### Identification of a crystal with a specified maximum gap near the Fermi level among point defects in crystals that contain nitrogen

A maximum gap near the Fermi level of 4.710 eV, within 0.060 eV, is the target of this search among 8 point defects in crystals that contain nitrogen. For each candidate, the maximum gap near the Fermi level is obtained from a separate LDA calculation in the unnamed code.

The change in volume per atom of each candidate, known from earlier calculations, is listed below.

```json
[
  {"candidate": "Hf3Ti3N4O6", "crystal structure": "Amm2", "defect": "F-doped, cell of 48 atoms", "change in volume (%)": 0.4},
  {"candidate": "Sc2InN3", "crystal structure": "P-3m1", "defect": "Ge-doped, +3% biaxial strain in the (0001) plane, cell of 24 atoms", "change in volume (%)": -0.6},
  {"candidate": "H4NF", "crystal structure": "P6_3mc", "defect": "S-doped, cell of 36 atoms", "change in volume (%)": 11.4},
  {"candidate": "Sc3InN4", "crystal structure": "Cmmm", "defect": "O-doped, cell of 32 atoms", "change in volume (%)": -0.3},
  {"candidate": "AlGa2N3", "crystal structure": "P3m1", "defect": "Sn-doped, cell of 48 atoms", "change in volume (%)": 2.0},
  {"candidate": "YSc2In2N5", "crystal structure": "Imm2", "defect": "O-doped, cell of 30 atoms", "change in volume (%)": 0.0},
  {"candidate": "Sc3In2N5", "crystal structure": "R-3m", "defect": "Cd-doped, cell of 30 atoms", "change in volume (%)": 0.3},
  {"candidate": "Ga2InN3", "crystal structure": "P3m1", "defect": "Ge-doped, cell of 36 atoms", "change in volume (%)": -1.9}
]
```

Candidates are selected using a trend found in earlier results for point defects in crystals that contain nitrogen: those with a larger change in volume per atom mostly have a larger maximum gap near the Fermi level.

The calculation of F-doped Hf3Ti3N4O6 is carried out first and gives 1.996 eV.

A larger change in volume per atom is sought in the next candidate because the last result lies below the target. This leads to S-doped H4NF, with 11.4 %, which gives 4.691 eV.

With this result inside the tolerance, the crystal is identified as the one sought, after two runs.